Target electron affinity among single layers that contain oxygen

To identify which of 10 single layers that contain oxygen has an electron affinity of 5.681 eV, within 0.200 eV, candidates are calculated singly with HSE06@PBE in GPAW 26.7.0. Structural relaxation preceded these calculations and was carried out with PBEsol. The table lists the band gap of the candidates, as obtained in earlier calculations.

```
candidate  band gap (eV)
In2Cd2O5            2.04
ZrHfO4              6.52
GeO                 3.66
As2O3               5.46
HfO2                6.82
ZnTeO4              3.79
BiClO               3.79
ZrMo2O8             5.10
AlHO2               5.92
ZrTe2O8             4.74
```

As a guide, earlier data on single layers that contain oxygen show that the electron affinity is mostly smaller for those whose band gap is larger.

The calculation for HfO2, chosen first, gives an electron affinity of 2.289 eV. The result is too low. The next candidate, ZrTe2O8, has a smaller band gap (4.74 eV) and gives 5.662 eV. This matches the target within the tolerance, so this crystal is the one sought.